### Finding the pressure at which H5C9SClO (P-1) reaches a given volume per atom

I looked for the pressure at which the volume per atom of H5C9SClO (P-1) comes to 9.00 Å³, within 0.10 Å³, using r2SCAN+D3(BJ) in the unnamed code. Runs are possible only at 0, 2, 4 and 8 GPa.

Starting at 4 GPa gives 9.34 Å³.

The value so far is too high. Since pressure lowers the volume per atom, the next run was 8 GPa, which gave 8.64 Å³.

There is no setting that meets 9.00 Å³ within the tolerance. The results for the neighbouring settings 4 GPa and 8 GPa lie on either side of it, and neither is close enough. 4 GPa is the closer one, at 9.34 Å³. Joining the two results with a straight line gives about 5.9 GPa for the target.